Matching a specified mean nearest-neighbour distance among crystals that contain carbon

This search determines which of 13 crystals that contain carbon reaches a mean nearest-neighbour distance of 2.025 Å within 0.010 Å. The mean nearest-neighbour distance is obtained with PBE in Quantum ESPRESSO 7.5, for one candidate per run.

Candidates and their known mean atomic mass:

```
candidate  structure  mean atomic mass (u)
Ta2VC3          Immm                 74.81
Nb2CN           P3m1                 52.96
TaCrCN          Pmm2                 64.74
Si3SnC4         Amm2                 31.38
Ti6CN5          C2/m                 30.77
Y3GaC          Pm-3m                 69.69
Hf3TiC2N2       P4mm                 79.42
TaNbWC3         I4mm                 82.29
TaNbC2          Imm2                 74.47
Ta5NbC6          P-6                 89.14
Ta3VMoC5         R3m                 74.98
Si4GeSnC4       Imm2                 35.17
Cs2PtC2        P-3m1                 96.98
```

For crystals that contain carbon, earlier results indicate that mean atomic mass and mean nearest-neighbour distance mostly rise together: a higher mean atomic mass goes with a larger mean nearest-neighbour distance. This relation is used to select candidates.

For Ta3VMoC5, the first crystal calculated, the mean nearest-neighbour distance comes out as 2.189 Å.

The value is too high. Nb2CN, with its lower mean atomic mass of 52.96 u, is calculated next and yields 2.032 Å.

This is the crystal that was looked for. No further candidates are examined.